**Adjusting share of In replaced by Al to set the lattice parameter c of ScInN2 (Cm)**

Target: lattice parameter c of ScInN2 (Cm) equal to 6.13 Å, tolerance 0.03 Å. Variable: share of In replaced by Al. Method: PBEsol. Program: VASP 6.6.1. Runs are available only at the following settings: 0, 33.3, 66.7 and 100 %.

Starting at 0 %, the result is 6.44 Å.

First run: boundary setting, value too high. Consequently only one direction is open. The next run, with 66.7 %, returns 6.21 Å.

A straight line through the two most recent results crosses the target at approximately 90 %. Calculated at 100 %: 6.08 Å.

66.7 % and 100 % are neighbouring settings, and the target of 6.13 Å lies between their results. Neither result is within the tolerance. The closer one is obtained with 100 %: 6.08 Å. Linear interpolation between the two results reaches the target at about 87 %.